The question: which of 12 crystals that contain titanium has a volume per atom of 15.5 Å³, within 0.2 Å³? We calculate the volume per atom with PBE in VASP 6.6.1, one candidate at a time. Here are the candidates with their known mean atomic mass:

| candidate | structure | mean atomic mass (u) |
|---|---|---|
| TiCu2Au | F-43m | 93.0 |
| Zr2HfTiO8 | Pmm2 | 44.7 |
| TiNbMo2O8 | Pmmm | 38.4 |
| Ti2Pt2SiGe | Pmn2_1 | 97.8 |
| Ti4Mn2Si2Ge3 | Ibam | 52.3 |
| Sr2TiNbS6 | P4/mmm | 50.8 |
| Sc4ZrTi2O12 | R-3 | 29.4 |
| BaSrHfTiO6 | F-43m | 54.7 |
| TiTa2NbO8 | C2/m | 52.6 |
| Ca2TiSbO6 | P4/mmm | 34.6 |
| ZrTiW2Si4 | Pm | 77.4 |
| TiSi4C5 | Imm2 | 22.0 |

For crystals that contain titanium, earlier results suggest a simple rule: a higher mean atomic mass mostly means a larger volume per atom. We follow it here. The first candidate is TiNbMo2O8, and its volume per atom comes out as 11.3 Å³. Below the target, so we choose ZrTiW2Si4, whose mean atomic mass of 77.4 u is higher, and obtain 15.2 Å³. The value is too low. Going to a higher mean atomic mass, the next candidate is TiCu2Au at 93.0 u, giving 14.7 Å³. TiCu2Au does not follow the rule of thumb, as its result lies further from the target. So the mean atomic mass alone does not settle it, and we continue. Since the result is below the target, we pick Ti2Pt2SiGe, with a higher mean atomic mass of 97.8 u. Result: 15.4 Å³. That is within the tolerance, so the search is over.